Finding the thickness of a film with (110) faces that gives Cs2SnCl6 (Fm-3m) a wanted minimum direct gap

The task: find the thickness of a film with (110) faces at which Cs2SnCl6 (Fm-3m) has a minimum direct gap of 2.57 eV, to within 0.01 eV. Each run is a PBEsol+D3(BJ) calculation in SIESTA 5.4.2. The structures used here come from an earlier relaxation with r2SCAN, a different method. The choice is limited to 3.7, 7.3, 11 and 14.6 Å, the only settings at which runs can be made.

We start at 7.3 Å and get 2.89 eV. This is above the target, but one point does not give a direction. A second run at 11 Å gives 2.60 eV.

The result moved toward the target but did not reach it. Going further, to 14.6 Å, gives 2.57 eV. The result is within the tolerance, so no more runs are needed. The search took three runs.